The aim is to find, among 11 crystals that contain molybdenum, one whose density of states near the Fermi level equals 0.53 states/eV per atom within 0.02 states/eV per atom. Candidates are calculated one at a time with HSE06, using the unnamed code. Prior to these calculations, the structures were relaxed with r2SCAN. Below, each candidate is listed with its known mean atomic mass.

```
candidate,mean atomic mass (u)
Nb2Mo2CN3 (P3m1),53.97
TiMo2Si6 (C222),45.36
NiPtMo2 (Pmm2),111.42
Mo2P3 (P-6m2),56.96
AgPtMo2 (Pmm2),123.71
Ti3Al2Mo (P-3m1),48.92
TaMoCN (Pmm2),75.73
Ti3Ru2Mo (P4/mmm),73.62
Nb3MoN4 (Pmm2),53.84
Nb3Mo (Cmcm),93.67
HfMoSi (Ima2),100.84
```

The choice of candidates follows a trend from earlier results for crystals that contain molybdenum: a higher mean atomic mass mostly comes with a higher density of states near the Fermi level.

1. The first candidate is Nb3Mo, with a calculated density of states near the Fermi level of 0.90 states/eV per atom.
2. Since the result exceeds the target, the next candidate has a lower mean atomic mass. This is Nb3MoN4 (53.84 u), which gives 0.17 states/eV per atom.
3. Linear estimation from the last two results points to a mean atomic mass of about 73.48 u. We take Ti3Ru2Mo, whose mean atomic mass of 73.62 u is the closest available, and obtain 0.54 states/eV per atom.

It is the crystal that was looked for, and the search ends here.